Finding a match for a specified lattice parameter c among crystals of space group I-42d that contain arsenic

To find a crystal among 13 crystals of space group I-42d that contain arsenic whose lattice parameter c equals 12.108 Å within 0.050 Å, we calculated the lattice parameter c candidate by candidate using PBE in VASP. As a guide to the search, the table below lists the mean atomic mass of each candidate, which is already known.

| candidate | mean atomic mass (u) |
|---|---|
| MgSnAs2 | 73.2 |
| MgSiAs2 | 50.6 |
| MgGeAs2 | 61.7 |
| In2AsP | 83.9 |
| BeGeAs2 | 57.9 |
| ZnSnAs2 | 83.5 |
| ZnSiAs2 | 60.8 |
| CdSnAs2 | 95.2 |
| CdGeAs2 | 83.7 |
| CdSiAs2 | 72.6 |
| ZnGeAs2 | 72.0 |
| BeSiAs2 | 46.7 |
| MgHfAs2 | 88.2 |

Earlier results for crystals of space group I-42d that contain arsenic link a higher mean atomic mass to a larger lattice parameter c in most cases, and this tendency served as a guide in choosing among them. We began with BeSiAs2, for which the calculation yields 10.735 Å. As the value lies below the target, the search continued with In2AsP, which has a higher mean atomic mass of 83.9 u and gives 12.134 Å. With agreement within the tolerance, this crystal is the one sought, found after two runs.